# Choosing the share of Co replaced by Al that gives CoCu (R-3m) a wanted lattice parameter c

At which share of Co replaced by Al does the lattice parameter c of CoCu (R-3m) come to 12.492 Å, within 0.004 Å? This is answered with calculations in VASP 6.6.1, using PBEsol. Runs can be carried out at 0, 6.25, 12.5 and 25 % and at no other settings.

At 6.25 %, the first run gives 12.451 Å. The value so far is too low. The direction of change is not yet known. A run at 0 % is made to find it. It gives 12.439 Å. Drawing a straight line through the last two results gives about 27.6 % for the target. The nearest setting available is 25 %. It yields 12.517 Å. A straight line through the two latest runs suggests about 17.0 %. The run is made at 12.5 %, the closest available setting. It gives 12.491 Å. This meets the target. At 12.5 %, the value is 12.491 Å.

Here is the complete list of runs described above. They appear in the order in which they were carried out.

| share replaced (%) | c (Å) |
|---|---|
| 6.25 | 12.451 |
| 0 | 12.439 |
| 25 | 12.517 |
| 12.5 | 12.491 |